Among 9 crystals that contain boron, I searched for one with a minimum direct gap of 2.3 eV, within 0.1 eV. The calculations used PBEsol0 in PySCF, one candidate per run. The geometries come from an earlier relaxation with PBEsol. That is not the method behind the values here. The candidates and their known mean atomic mass:

| candidate | structure | mean atomic mass (u) |
|---|---|---|
| GaBAs2 | P-4m2 | 58 |
| BN | wurtzite | 12 |
| AlBAs2 | P-4m2 | 47 |
| AlBN2 | P-4m2 | 16 |
| B2SbP | P-4m2 | 44 |
| GaBP2 | P-4m2 | 36 |
| AlBAs2 | R3m | 47 |
| ScIn2BN4 | P3m1 | 43 |
| B2PN | P3m1 | 17 |

Earlier results for crystals that contain boron show that those with a higher mean atomic mass mostly have a smaller minimum direct gap. I used that to choose among the candidates. The search began with B2SbP. That gives 2.0 eV. The result is below the target. I moved to a crystal with a lower mean atomic mass, ScIn2BN4 with 43 u. It comes out at 2.3 eV. So this is the crystal that meets 2.3 eV.